# Finding the share of Te replaced by Se for a target lattice parameter a in ZnCd3Te4 (P-43m)

We look for the share of Te replaced by Se at which ZnCd3Te4 (P-43m) has a lattice parameter a of 6.082 Å. A deviation of up to 0.020 Å is accepted. The calculations use r2SCAN+D3(BJ) in the unnamed plane-wave code. Calculations are available only at 0, 25, 50, 75 and 100 %.

We begin with a run at 50 %. This gives 6.195 Å. The value so far is too high. The direction of change is not yet known. A run at 25 % is made to find it. It gives 6.301 Å. The last two runs define a straight line. That line meets the target at about 77 %. The next run is at the nearest available setting, 75 %, and gives 6.089 Å. The result falls inside the tolerance. The search is complete.